To find the strain along [100] under uniaxial stress that gives CaSO4 (Cmcm) a transverse strain of 0.08 % within 0.02 %, I ran a series of LDA calculations with CP2K. I could run the calculations only at the following settings: -1.6, -0.8, +0.8 and +1.6 %.

The first run, at −1.6 %, gave 0.21 %.

It is known that a crystal that is stretched in one direction usually shrinks across it. Because the current value was too high, this pointed to −0.8 % as the next setting, and the run there gave 0.09 %.

With this value inside the tolerance, I ended the search, having made two runs.